### Screening crystals that contain strontium by volume per atom

Using VASP with OFR2, candidates from 13 crystals that contain strontium are calculated one by one until the volume per atom matches 14.4 Å³ within 0.6 Å³. The following table gives the mean atomic mass, which is known in advance for all candidates:

```
candidate,structure,mean atomic mass (u)
SrO2,Cmcm,39.87
Sr3GaO,Pm-3m,69.72
SrTiO3,cubic perovskite,36.70
KSrHf2O6,P4/mmm,57.97
SrO,rock salt,51.81
BaSrNbAlO6,F-43m,44.08
KSrNb2O6,P4/mmm,40.85
Sr2NbAlO6,Fm-3m,39.11
Sr3CaO4,Pm-3m,45.87
Sr2TaAlO6,Fm-3m,47.92
Sr2VAlO6,Fm-3m,34.92
SrYPb6,Fm-3m,177.47
KSrZr2O6,P4/mmm,40.52
```

Earlier results for crystals that contain strontium show that those with a higher mean atomic mass mostly have a larger volume per atom, and this guides the choice.

The first candidate is Sr2VAlO6, with a volume per atom of 10.9 Å³. Since the result is too low, we pick a crystal with a higher mean atomic mass, namely KSrHf2O6 (57.97 u), and get 13.9 Å³. The search among the candidates therefore ends with this crystal, whose result lies within the tolerance.